For CsPbBrCl2 (P4/mmm), the volume per atom depends on the strain along [001] under uniaxial stress. Runs with PBE in GPAW 26.7.0 are used to find where it equals 39.75 Å³, within 0.03 Å³. Only the settings 0, +0.75, +1.5 and +2.25 % can be computed.

The first run, at 0 %, gives 39.53 Å³. At this stage the value is too low. Because stretching a crystal usually gives it more volume, the search moves to +0.75 %. The result is 39.75 Å³. The tolerance is satisfied. The search therefore ends.